### Finding the biaxial strain in the (001) plane that gives Sr2TiRuO6 (P4/mmm) a chosen density

Using PBEsol in VASP, I searched for the biaxial strain in the (001) plane at which Sr2TiRuO6 (P4/mmm) has a density of 5.968 g/cm³, with a tolerance of 0.010 g/cm³. The calculations were limited to the settings -2.25, -1.5, -0.75 and 0 %. Any answer therefore refers to one of these values rather than to a point in between.

Starting at 0 % gives a value of 5.899 g/cm³. It is known that stretching a crystal usually lowers its density. As the result up to this point was too low, this pointed towards -1.5 %, which gave 6.024 g/cm³. The last two runs, joined by a straight line, point to about -0.83 %. At -0.75 %, the closest setting to that, the value is 5.961 g/cm³. The result is within the tolerance of the target, so the search finished after three runs.